### Finding a target formation energy among crystals that contain niobium

We search 9 crystals that contain niobium for one whose formation energy equals −0.29 eV/atom within 0.05 eV/atom. Each candidate requires a calculation with PET-MAD-S 1.6, carried out in UPET.

The table below lists the mean nearest-neighbour distance of every candidate, taken from earlier calculations.

| candidate | structure | mean nearest-neighbour distance (Å) |
|---|---|---|
| Hf3Nb5N8 | Amm2 | 2.195 |
| Zr2NbRuN4 | Cmmm | 2.222 |
| TaNbGe4 | P2 | 2.659 |
| NbMoC2 | P4/mmm | 2.212 |
| Hf2TiTaNbC5 | Imm2 | 2.225 |
| Ta2NbC3 | P-3m1 | 2.228 |
| TaNbP2 | Cm | 2.491 |
| Ti2Nb2CN3 | I4/mmm | 2.159 |
| TaNb2P3 | Cm | 2.536 |

Earlier results for crystals that contain niobium show that those with a larger mean nearest-neighbour distance mostly have a higher formation energy. This guides the choice of the next candidate.

The calculation for Hf2TiTaNbC5, the first candidate, yields −0.97 eV/atom. Too low. We move to a larger mean nearest-neighbour distance and take TaNbP2, whose mean nearest-neighbour distance is 2.491 Å. The result is −0.79 eV/atom. This is too low, so a crystal with a larger mean nearest-neighbour distance is chosen next: TaNbGe4, with a mean nearest-neighbour distance of 2.659 Å. It gives −0.26 eV/atom. The result falls within the tolerance, and the search among the crystals stops here after three runs.